We vary the biaxial strain in the (10-10) plane for ZrMoN2 (P-6m2). The goal is a density of states near the Fermi level of 0.393 states/eV per atom, within 0.007 states/eV per atom. The calculations use r2SCAN+rVV10 in VASP. Structure relaxation was done separately, with r2SCAN. Only a fixed set of settings is available. These are -2, -1, 0, +1 and +2 %.

At 0 %, the first run gives 0.355 states/eV per atom. The value is too low. To find the direction, we try +1 %. This gives 0.321 states/eV per atom. Draw a straight line through the last two results. It meets the target near −1.1 %. The closest setting we can use is −1 %, which gives 0.394 states/eV per atom. The value lies within the tolerance. We stop after three runs.